Target: a maximum instantaneous d-shell moment of 1.01 μB, within 0.06 μB. Candidates: 12 crystals of space group I4/mcm. Method: PBEsol+DMFT in w2dynamics, one candidate per run. All calculations start from structures relaxed earlier with r2SCAN. The calculations assume a paramagnet at 600 K. Previous calculations provide the following maximum lasting d-shell moment for the candidates.

```
candidate  max. lasting moment of a d shell (μB)
CoPb2                                       0.46
CoSn2                                       0.18
Mn2B                                        0.34
Hf2Ni                                       0.03
Co2B                                        0.46
Mn2P                                        0.75
Ni2B                                        0.07
Al5Co                                       0.03
CoGe2                                       0.10
FePb2                                       2.43
Mn2Al                                       0.74
MnCdO3                                      2.92
```

The choice of the next candidate follows a trend from earlier results for crystals of space group I4/mcm: where the maximum lasting d-shell moment is larger, the maximum instantaneous d-shell moment is mostly larger as well.

The search starts with Co2B, which gives 1.49 μB.

The value is too high. The candidate Hf2Ni has a smaller maximum lasting d-shell moment, 0.03 μB, and its result is 1.04 μB.

The search ends with this crystal.